Which of the crystals with the rock-salt structure has the required effective hole mass

Which of 13 crystals with the rock-salt structure has an effective hole mass of 1.1 mₑ, within 0.1 mₑ? To answer this, we calculate the effective hole mass of one candidate after another with PBE in SIESTA.

The band gap of each candidate is known from earlier calculations and is listed in the following table.

```
candidate,band gap (eV)
SrS,2.583
LiBr,4.908
NaCl,5.048
NaI,3.781
SrTe,2.091
MgO,4.225
CaS,2.402
LiH,3.001
BaS,2.390
LiI,4.306
NaH,3.770
AgCl,1.147
AlN,4.367
```

Earlier results for crystals with the rock-salt structure show that those with a larger band gap mostly have a larger effective hole mass as well. This guides the choice of the next candidate.

Starting with LiI, we obtain 0.8 mₑ. Too low a value calls for a larger band gap. The next candidate is NaCl, at 5.048 eV, and it yields 1.4 mₑ. A linear estimate from the last two results places the target near a band gap of 4.677 eV. The closest remaining candidate is LiBr, with 4.908 eV. It yields 1.1 mₑ. This meets the requirement, and the search is complete after three runs.